The task is to find, among 8 crystals of space group P4mm that contain tellurium, one with a maximum zone-centre phonon frequency without LO shift of 152 cm⁻¹, within 10 cm⁻¹. Candidates are calculated one by one with PBEsol in VASP.

The table lists the bulk modulus of each candidate from earlier calculations.

| candidate | bulk modulus (GPa) |
|---|---|
| Na2Ag2TeSe | 36.64 |
| SrHfSb2Te2 | 58.98 |
| Li2Ag2TeSe | 42.87 |
| MoTeO6 | 180.55 |
| Li2Cu2TeSe | 49.15 |
| TiPbTeO2 | 95.67 |
| K2Ag2TeSe | 28.10 |
| Cu2Ag2TeSe | 85.08 |

The choice is guided by earlier results. For crystals of space group P4mm that contain tellurium, a higher bulk modulus mostly means a higher maximum zone-centre phonon frequency without LO shift.

We start with Li2Cu2TeSe, which gives 315 cm⁻¹.

This is too high. The next candidate should have a lower bulk modulus. K2Ag2TeSe, at 28.10 GPa, gives 142 cm⁻¹.

This crystal meets the target. No further candidates are needed.